To find a crystal among 12 crystals that contain phosphorus with a shear modulus of 18 GPa, within 1 GPa, the candidates were calculated one by one with SevenNet-0, using SevenNet.

Values of the formation energy for all candidates came from earlier calculations and are shown below.

| candidate | structure | formation energy (eV/atom) |
|---|---|---|
| Al2In4SbAs4P | P1 | -0.287 |
| ZrCoP | half-Heusler | -0.881 |
| Ga4P3F3 | Cm | -1.144 |
| AlInB4As2P4 | P-4m2 | -0.136 |
| In3AsPN | Imm2 | 0.024 |
| TaNbP2 | P-3m1 | -0.905 |
| MnCoAs2P2 | P2/m | -0.412 |
| In5SbAs2P2 | R3m | -0.180 |
| AlIn3Bi2P2 | P1 | -0.077 |
| AlGa7SbP7 | Cm | -0.392 |
| Al3Ga2As2P3 | Cm | -0.522 |
| Al4As3P | P3m1 | -0.525 |

For crystals that contain phosphorus, a higher formation energy had mostly coincided with a lower shear modulus in earlier results, so candidates were selected with this in mind.

The search began with Al4As3P, which gave 35 GPa. The result was too high. A candidate with a higher formation energy was therefore chosen, In3AsPN at 0.024 eV/atom, and it gave 18 GPa. The search therefore ended with this crystal, which came within the tolerance of the target.